This section seeks the biaxial strain in the (0001) plane at which SrCeO3 (P3m1) attains a band gap of 2.272 eV, to within 0.006 eV, using r2SCAN as implemented in the unnamed plane-wave code. Calculations are available only at -3, -2, -1 and 0 %, so the answer can be given only in terms of these settings.

Starting at −2 %, the first run returns 2.312 eV. The value lies above the target, but one run alone cannot show which way to go, and a second run at −3 % therefore follows. It gives 2.344 eV.

The last two runs, joined by a straight line, suggest that the target lies at about −0.8 %. The next run therefore uses −1 %, the nearest setting available, and gives 2.269 eV. At −1 %, the calculation gives 2.269 eV, which is close enough to 2.272 eV, and the search therefore stops after three runs.